Locating the strain along [111] under uniaxial stress at which TaC (rock salt) reached the desired mean nearest-neighbour distance

The search concerned TaC (rock salt): at which strain along [111] under uniaxial stress would its mean nearest-neighbour distance be 2.225 Å, within 0.001 Å? It was carried out with PBE in CP2K. No settings other than -2, -1, 0, +1 and +2 % could be used for the runs.

The search began at 0 %, where the value came out at 2.228 Å. The current result was too high. As stretching a crystal usually moves its atoms apart, the setting was moved to -2 %, where the value came out at 2.221 Å.

The last two runs, joined by a straight line, pointed to about -0.9 %. The next run was therefore made at -1 %, the nearest setting available, and gave 2.224 Å. The result was therefore close enough to the target of 2.225 Å, and no further runs were made.